Target: an elastic constant C12 of 126.51 GPa, within 4.00 GPa, among 9 crystals with the Heusler structure that contain copper. Each candidate is calculated in turn using PET-OMat-S in UPET 0.3.1. For each candidate, the volume per atom from earlier calculations is as follows.

| candidate | volume per atom (Å³) |
|---|---|
| CuAgPt2 | 15.3 |
| ScInCu2 | 16.5 |
| CuRh2Sn | 15.0 |
| TiNi2Cu | 12.2 |
| Ni2CuAg | 12.8 |
| Ni2CuMo | 12.3 |
| MgZn2Cu | 14.8 |
| In2CoCu | 16.1 |
| TiCu2Ag | 14.3 |

The choice is guided by earlier results for crystals with the Heusler structure that contain copper: where the volume per atom is larger, the elastic constant C12 is mostly lower.

1. Starting with CuAgPt2, the calculated elastic constant C12 is 170.81 GPa.
2. As the value is above the target, ScInCu2 is chosen next for its larger volume per atom of 16.5 Å³. It yields 80.01 GPa.
3. A linear estimate from the last two results places the target near a volume per atom of 15.9 Å³. The closest remaining candidate is In2CoCu, at 16.1 Å³, which gives 94.86 GPa.

Search closed without a match. On the results so far and the rule guiding the search, the wanted crystal should have a volume per atom between 15.3 Å³ and 16.1 Å³, but none of the untried candidates falls within that range. The nearest result was that of In2CoCu, at 94.86 GPa.